Which of 9 crystals that contain niobium has an effective electron mass of 1.312 mₑ, within 0.050 mₑ? The effective electron mass is calculated with SCAN in VASP, one candidate at a time. Structural relaxation was done first, with r2SCAN, and the calculations here were run on the resulting structures. Here are the band gaps of all candidates, taken from earlier calculations.

| candidate | structure | band gap (eV) |
|---|---|---|
| Nb2SnPb3O9 | Cm | 1.567 |
| Li2TaNbO6 | C2 | 4.127 |
| TaNb2AsO10 | Pm | 0.602 |
| NbCrO4 | Cmcm | 2.098 |
| Y2TaNbO8 | P2 | 4.025 |
| YNbO4 | P2/c | 3.816 |
| Nb2S5 | Pbam | 0.594 |
| Ca4Nb2O9 | P-3m1 | 3.496 |
| NaLiTaNbO6 | R3 | 3.740 |

To choose among the candidates, we use what earlier results show for crystals that contain niobium: a larger band gap mostly comes with a larger effective electron mass. For Ca4Nb2O9, the first candidate, the result is 0.859 mₑ. The result is too low. We move to a crystal with a larger band gap, Y2TaNbO8 (4.025 eV), which gives 3.961 mₑ. Through the last two results a straight line suggests a band gap near 3.573 eV. NaLiTaNbO6, at 3.740 eV, is the nearest of the remaining candidates and gives 1.310 mₑ. That matches the target 1.312 mₑ within the tolerance, and the search ends after three runs.